Aim of these runs: find the share of S replaced by Se at which the volume per atom of Cd2TeS (P3m1) comes to 33.068 Å³ within 0.100 Å³. Method: PET-OMat-S, program: UPET 0.3.1. The settings available to me are 0, 33.3, 66.7 and 100 %, and no others.

Starting point: 66.7 %, giving 32.366 Å³. Too low. With a single run I cannot tell the direction, so I make a second run at 0 %, which gives 31.041 Å³. The value moved away from the target, so I switch to the other side, 100 %, and get 33.060 Å³. That is inside the tolerance, and I need no further runs.